# Finding a target ionisation energy among films that contain indium

The goal is a crystal with an ionisation energy of 5.06 eV. A deviation of up to 0.06 eV is accepted. There are 14 films that contain indium to choose from. We calculate them one by one with PBEsol in GPAW 26.7.0.

The table below gives the band gap of every candidate. These values come from earlier calculations.

| candidate | crystal structure | film | band gap (eV) |
|---|---|---|---|
| Ga3InAs4(010) | Cm | 4.1 Å | 1.74 |
| AlInO3(11-20) | R3c | 7.7 Å | 1.79 |
| Ga3InSbAs3(010) | Cm | 4.2 Å | 1.44 |
| Al3In3SbAs3P2(10-10) | P31m | 6.2 Å | 0.83 |
| Ga2InSbAs2(11-20) | P3m1 | 8.4 Å | 0.82 |
| GaInAs2(11-20) | P3m1 | 8.3 Å | 1.25 |
| In2AsN(110) | – | 9 Å, N at the surface | 0.17 |
| GaIn2Sb3(11-20) | P3m1 | 4.5 Å | 1.03 |
| Al2InAs2P(010) | Cm | 8.1 Å | 1.17 |
| Cs2InAgF6(110) | Fm-3m | 6.4 Å | 2.50 |
| Ga3InP4(010) | Cm | 9.8 Å | 0.96 |
| ScInN2(010) | Pmmn | 6.9 Å | 1.31 |
| AlInP2(010) | Pmc2_1 | 6.9 Å | 1.54 |
| GaIn2P3(010) | Imm2 | 18.2 Å | 1.07 |

The choice follows a trend seen in earlier results for films that contain indium. Those with a larger band gap mostly have a higher ionisation energy. The first candidate is In2AsN(110). Its ionisation energy comes out at 4.87 eV. Too low. The next candidate should have a larger band gap. Ga2InSbAs2(11-20), at 0.82 eV, gives 4.80 eV. The result for Ga2InSbAs2(11-20) moved away from the target. This goes against the rule of thumb. So the band gap is not all that counts. The search goes on. Since the result is too low, GaIn2Sb3(11-20) comes next. Its band gap of 1.03 eV is larger. The calculation gives 4.86 eV. The last two results suggest, on a straight line, a band gap of about 1.73 eV. So Ga3InAs4(010) comes next, with 1.74 eV. It gives 5.49 eV. A linear estimate from the last two results points to a band gap near 1.26 eV. The closest remaining candidate is GaInAs2(11-20) (1.25 eV). Its result is 5.16 eV. By a straight line through the last two results, the target needs a band gap of about 1.10 eV. We pick GaIn2P3(010), whose band gap of 1.07 eV is closest. It gives 5.04 eV. This meets the target of 5.06 eV, so the search ends here.